# Tuning the net spin moment per atom of FeCo2 (R3m) by biaxial strain in the (10-10) plane

For FeCo2 (R3m), the biaxial strain in the (10-10) plane is varied until the net spin moment per atom comes to 1.746 μB within 0.009 μB. Method: PBEsol, program: VASP 6.6.1. Only the settings -3, -1.5, 0, +1.5 and +3 % are available for calculation.

Starting at 0 %, a value of 1.822 μB is found.
This is too high. The direction is not known from one run, so a second run is made at +1.5 %. It gives 1.868 μB.
By a straight line through the two latest results, the target lies at about -2.5 %. The run at -3 %, nearest to it, gives 1.747 μB.
This meets the target: -3 %, with 1.747 μB, after three runs.